Goal: a maximum zone-centre phonon frequency without LO shift of 266.1 cm⁻¹, within 20.0 cm⁻¹, among 8 crystals of space group P4/nmm. Candidates are calculated singly with r2SCAN+rVV10 in the unnamed code. The mean atomic mass of each candidate is already known and is listed below.

```
candidate	mean atomic mass (u)
PbSO	85
PbO	112
PbSe	143
PbS	120
LaBiS2O	86
NaAgSe	70
ZnO	41
ZnSnO2	54
```

Guide for the search: in earlier results for crystals of space group P4/nmm, a higher mean atomic mass mostly came with a lower maximum zone-centre phonon frequency without LO shift.

The calculation for LaBiS2O, the first candidate, gives 504.6 cm⁻¹. This is too high, so the next candidate has a higher mean atomic mass: PbS, at 120 u. It gives 175.2 cm⁻¹. Joining the last two results by a straight line gives a mean atomic mass of about 111 u. Among those left, PbO, at 112 u, is nearest. Its result is 420.9 cm⁻¹. Outcome of the search: no crystal found. The guiding rule, applied to the data collected, narrows the mean atomic mass of the wanted crystal to the range from 112 u to 120 u. No candidate left untried has a mean atomic mass inside it. Closest so far: PbS, at 175.2 cm⁻¹.